Crystals of space group Cm that contain phosphorus with a chosen minimum direct gap

The task is to find, among 10 crystals of space group Cm that contain phosphorus, one with a minimum direct gap of 1.048 eV, within 0.060 eV. Candidates are calculated one by one with r2SCAN in VASP. Earlier calculations give the formation energy of each candidate:

```
candidate	formation energy (eV/atom)
In6AsP5	-0.372
Al2InAsP2	-0.591
Al5GaAs5P	-0.618
Al8In2Sb5P5	-0.390
Al3AsP2	-0.699
Al2InBiP2	-0.357
Al4GaAsP4	-0.677
Al6Sb3As2P	-0.407
AlIn6As6P	-0.418
B3SbAsP	-0.028
```

In crystals of space group Cm that contain phosphorus, the minimum direct gap is mostly smaller where the formation energy is higher. Earlier results show this, and we use it to choose. The search begins with Al4GaAsP4, whose minimum direct gap is 2.202 eV. The result is above the target. So the next pick is Al2InBiP2, with a higher formation energy of -0.357 eV/atom. It gives 0.925 eV. A straight line through the last two results puts the target at a formation energy of about -0.388 eV/atom. Of the candidates left, Al8In2Sb5P5 comes nearest, at -0.390 eV/atom. It gives 0.747 eV. With Al8In2Sb5P5 the result got worse, not better. So the formation energy is not the whole story. The search continues. Since the result is too low, the next candidate has a lower formation energy. This is Al6Sb3As2P, with -0.407 eV/atom. Its result: 1.059 eV. This is the crystal that was sought.